Dependence of the band gap of V2CdO6 (C2/m) on biaxial strain in the (010) plane

Calculations with PBEsol in Quantum ESPRESSO serve to find the biaxial strain in the (010) plane that brings the band gap of V2CdO6 (C2/m) to 2.361 eV, to within 0.010 eV. Calculations are available only at 0, +1, +2 and +3 %, so the answer must be chosen from these settings.

Starting at 0 % gives 2.146 eV. The opening run, at the outermost setting, returned a value that is too low. The remaining candidates all lie on one side of it, so +2 % follows, with a result of 2.287 eV. From a linear estimate based on the last two runs, the target should lie near +3.0 %. The run at +3 %, the nearest available setting, gives 2.356 eV. The result is within the tolerance, which ends the search after three runs.